In this section I look among 10 crystals that contain lanthanum for one whose shear modulus is 16.48 GPa, to within 0.90 GPa. Each candidate was calculated in turn with CHGNet 0.3.0, using the chgnet package.

The table below gives the mean nearest-neighbour distance for each candidate, as obtained in earlier calculations.

| candidate | structure | mean nearest-neighbour distance (Å) |
|---|---|---|
| La2AlRuO6 | P4/mmm | 2.07 |
| LaHf2CuO6 | P4/mmm | 2.20 |
| K2La2V3O10 | I4/mmm | 2.07 |
| LaPb3 | Cu3Au type | 3.52 |
| LaN | rock salt | 2.65 |
| LaS | rock salt | 2.94 |
| LaPd3 | Cu3Au type | 2.99 |
| La2O3 | P-3m1 | 2.44 |
| LaPrV2O6 | P4/mmm | 2.14 |
| LaRh3B | Pm-3m | 2.32 |

Earlier results for crystals that contain lanthanum show that those with a larger mean nearest-neighbour distance mostly have a lower shear modulus. I use this to guide the choice of the next candidate.

For LaRh3B, the first candidate, I obtain 19.23 GPa.

The result is above the target. Moving to a larger mean nearest-neighbour distance, I took La2O3, at 2.44 Å, which gives 17.34 GPa.

This crystal is the one sought, and two runs were enough to find it.